### Which biaxial strain in the (001) plane brings the band gap of In2Ge2O7 (C2/m) to a set value?

For In2Ge2O7 (C2/m), find the biaxial strain in the (001) plane that gives a band gap of 1.90 eV, to within 0.01 eV. You compute each setting with PBEsol in the unnamed plane-wave code. Only the settings 0, +0.5, +1 and +1.5 % are available for runs.

Run one uses 0 % and returns 1.99 eV. The first value is too high, and the setting behind it already lies at the edge of the range. The remaining candidates all lie on one side, and +0.5 % comes next. It yields 1.95 eV. A straight line through the two latest points meets the target at roughly +1.12 %. At +1 %, the nearest setting, the result is 1.90 eV. With this result the search is complete.